# Search over biaxial strain in the (001) plane for a target density of Mn2AlAu (Pmmm)

A search was made for the biaxial strain in the (001) plane that brought the density of Mn2AlAu (Pmmm) to 9.16 g/cm³, within 0.02 g/cm³, using calculations with PET-OMat-S in UPET. The calculations were restricted to -1.5, -0.75, 0, +0.75 and +1.5 %, and no other settings were available.

The first run, at −1.5 %, gave 9.49 g/cm³. The current value was too high, and because stretching a crystal usually lowers its density, the search turned to the side this implied. At −0.75 % the result was 9.42 g/cm³. A straight line through the last two results reached the target at about +2.04 %. The nearest available setting was +1.5 %, which gave 9.15 g/cm³. This value satisfied the tolerance set for the target, and the search finished after three runs in total.